Calculations with r2SCAN in the unnamed plane-wave code are used to identify the pressure that brings the lattice parameter c of Si6Ge7Pb2C (P3m1) to 26.28 Å, within 0.01 Å. For this purpose, computations are limited to the values 0, 0.5, 1 and 1.5 GPa.

The starting point is 0 GPa, which gives 26.43 Å. It is known that pressure usually shortens the lattice parameters. As the value at this stage is too high, the search proceeds to 1 GPa, which gives 26.33 Å. Drawing a straight line through the two most recent runs gives an estimate of about 1.50 GPa. Of the available settings, 1.5 GPa lies nearest, and the run there gives 26.28 Å. This agrees with the target within the tolerance, so no further calculation is required.

The runs described above are listed in the following table in the order in which they were carried out.

```
pressure (GPa)  c (Å)
0               26.43
1               26.33
1.5             26.28
```